A worked example: pressure and the density of RbLaCuO3 (Imm2)

Here we search for one setting. What pressure brings the density of RbLaCuO3 (Imm2) to 5.96 g/cm³? We accept any result within 0.02 g/cm³. The runs use MACE 0.3.16 with MACE-MPA-0. The answer must come from the settings we can actually run. Those are 0, 2, 4, 6 and 8 GPa, and only those.

The first run is at 4 GPa. It gives 6.07 g/cm³. So far the value is too high. Since pressure raises the density, the search moves to 2 GPa. That run gives 5.95 g/cm³. The result lies within the tolerance. The search is over after two runs.